**Screening of crystals of space group P6_3/mmc for a given maximum atomic spin moment**

Candidates are taken from 9 crystals of space group P6_3/mmc and calculated one by one with the unnamed plane-wave code at the PBE level, until one has a maximum atomic spin moment within 0.07 μB of 1.45 μB.

Earlier calculations give the following mean nearest-neighbour distance for each candidate.

```
candidate   mean nearest-neighbour distance (Å)
LiErTa                                   2.7285
TiFe2                                    2.4996
Pr2Co2I                                  2.8004
TaFe2                                    2.5208
Co3W                                     2.5001
CsCoCl3                                  2.6918
Ba3LaRu2O9                               2.1698
Nd                                       3.6400
BaVS3                                    2.5736
```

In earlier results for crystals of space group P6_3/mmc, mean nearest-neighbour distance and maximum atomic spin moment mostly rise together: a larger mean nearest-neighbour distance means a larger maximum atomic spin moment. This informs which candidate is tried.

The search starts with LiErTa, which gives 2.56 μB. Since the value is above the target, Ba3LaRu2O9 is chosen for its smaller mean nearest-neighbour distance (2.1698 Å). Result: 0.74 μB. Fitting a straight line to the last two points gives a mean nearest-neighbour distance of about 2.3878 Å. TiFe2, at 2.4996 Å, is the nearest match left. It yields 1.68 μB. Status: no match. Expected mean nearest-neighbour distance range, from the results so far and the search rule: 2.1698 Å to 2.4996 Å. Untried candidates in that range: none. Closest result: TiFe2, with 1.68 μB.